# Finding the biaxial strain in the (001) plane that gives GaIn4Sb3As2 (R3m) a set volume per atom

Using PET-OMat-S in UPET 0.3.1, we searched for the biaxial strain in the (001) plane giving a volume per atom of 33.3 Å³ for GaIn4Sb3As2 (R3m), to within 0.1 Å³. The available runs covered 0, +1, +2 and +3 % and no other settings.

Starting at 0 %, we obtained 32.7 Å³. The value was too low. Since stretching a crystal usually gives it more volume, the next run used +1 %, which gave 33.1 Å³. The previous step fell short, so +2 %, further along, came next. It gave 33.6 Å³. No available setting reached the target of 33.3 Å³ within the tolerance. It lay between the results for the neighbouring settings +1 % and +2 %, of which +1 % was closer at 33.1 Å³. Drawing a straight line between the two gave about +1.4 %.